Target: a lattice parameter a of 3.189 Å for WMoSe4 (single layer), within 0.007 Å. Setting varied: share of Se replaced by S. Method: PBE in VASP 6.6.1. Values are available at 0, 25, 50, 75 and 100 %. Other settings have no entries.

At 25 %, the first run gives 3.288 Å. Too high. A single run gives no direction, so we try 75 %. The result is 3.221 Å.

A straight line through the last two runs reaches the target at about 99 %. The nearest available setting is 100 %. It gives 3.186 Å. The target is met within the tolerance. The search ends after three runs.